The aim was to find which of 14 films that contain scandium had a surface energy of 2.28 J/m², within 0.07 J/m². The surface energy was calculated with PET-MAD-S 1.6 in UPET for one candidate at a time. The table below gives the mean nearest-neighbour distance of every candidate, as known from previous calculations.

| candidate | crystal structure | film | mean nearest-neighbour distance (Å) |
|---|---|---|---|
| YSc5N6(100) | C2/m | 20.6 Å | 2.220 |
| Sc3Pb(100) | I4/mmm | 4.3 Å | 3.016 |
| Sc2GeTe4(100) | I-4m2 | 8.8 Å | 2.810 |
| ScAgGe(10-10) | P-62m | 3.9 Å | 2.660 |
| ScTaC2(11-20) | R-3m | 6.3 Å | 2.094 |
| Sc2Ni2Sn(100) | P4/mbm | 7.0 Å | 2.564 |
| ScNbB2(100) | Pmn2_1 | 4.7 Å | 2.068 |
| YScAlN3(11-20) | P3m1 | 6.4 Å | 2.007 |
| ScZn3(0001) | P6_3/mmc | 8.8 Å | 2.676 |
| Sc3AlInN5(110) | I4mm | 6.7 Å | 2.116 |
| Sc3In(111) | Cu3Au type | 5.2 Å | 3.095 |
| Y2ScInN4(11-20) | R3m | 8.4 Å | 2.216 |
| Sc2In(11-20) | P6_3/mmc | 7.6 Å | 2.986 |
| Sc4AlN5(110) | I4/mmm | 8.9 Å | 2.106 |

Earlier work on films that contain scandium had shown a general tendency for a larger mean nearest-neighbour distance to accompany a lower surface energy, and the search followed this tendency.

Sc2In(11-20) was calculated first, and its surface energy was found to be 1.29 J/m². To raise the result, a candidate with a smaller mean nearest-neighbour distance was selected, namely Sc2Ni2Sn(100) (2.564 Å). It gave 1.62 J/m². Being too low, the result led to the choice of Y2ScInN4(11-20), a crystal with a smaller mean nearest-neighbour distance of 2.216 Å, which yielded 2.30 J/m². With this result the search was complete, as the crystal met the target.